# Setting pressure to obtain a target lattice parameter a for Bi2Se3 (R-3m)

At which pressure would the lattice parameter a of Bi2Se3 (R-3m) come to 4.078 Å, within 0.006 Å? This was determined by PBE+D3(BJ) calculations in GPAW. Runs were possible only at the following settings: 0, 1.5, 3 and 6 GPa.

A first calculation was made at 6 GPa. The result was 4.022 Å.

At this point the result was too low. It is known that pressure usually shortens the lattice parameters. The search therefore moved to 3 GPa, which gave 4.078 Å. With the result within the tolerance around the target of 4.078 Å, the search was complete after two runs.